Search over the strain along [11-20] under uniaxial stress for a target volume per atom of Sc4InN5 (R-3m)

The aim is a volume per atom of 11.363 Å³ for Sc4InN5 (R-3m), within 0.007 Å³. The strain along [11-20] under uniaxial stress required is searched for with PET-OMAD-S in UPET 0.3.1. Calculations are available for -1, -0.5, 0, +0.5 and +1 % only.

The first calculation, at 0 %, results in 11.427 Å³. So far the value is too high. -0.5 % is tried next, since stretching a crystal usually gives it more volume. It gives 11.394 Å³. Linear estimation from the last two results gives about -0.97 %. At -1 %, the nearest setting available, 11.360 Å³ is obtained. This result lies within the tolerance, so no further runs are made.